Crystals that contain tin: selection by volume per atom

Search among 15 crystals that contain tin for a volume per atom of 27.02 Å³ (tolerance 0.60 Å³). Each candidate run separately, r2SCAN+D3(BJ) in the unnamed plane-wave code.

Known mean atomic mass for all candidates:

```
candidate	mean atomic mass (u)
Nb3SnS8 (P-3m1)	54.49
Cu3Sn (Fm-3m)	77.34
Sr2SnO4 (Cmce)	51.14
Mg2SiSnO6 (R3)	29.14
Sn2SeS3 (C2/m)	68.76
ZrSnSe4 (P-3m1)	87.64
PtSnSe2S2 (Pm)	89.31
CdSnO2 (P4mm)	65.78
MgSnO2 (Pmm2)	43.75
AuSn2Bi2 (C222)	170.47
Sn2SeS3 (P-3m1)	68.76
SnF4 (I4/mmm)	38.94
Cd2SiSnO6 (R3)	46.76
MgSnO3 (Cmcm)	38.20
ZnCu2SnO4 (P4mm)	46.90
```

Earlier results for crystals that contain tin show that a higher mean atomic mass mostly goes with a larger volume per atom. This guides the choice of candidates here.

Nb3SnS8 first. Result 20.91 Å³. To bring the result up, PtSnSe2S2 is calculated next, with a higher mean atomic mass of 89.31 u. It gives 22.21 Å³. This is too low, so the next candidate has a higher mean atomic mass: AuSn2Bi2, with 170.47 u. It gives 27.38 Å³. This crystal fits. No further candidates checked.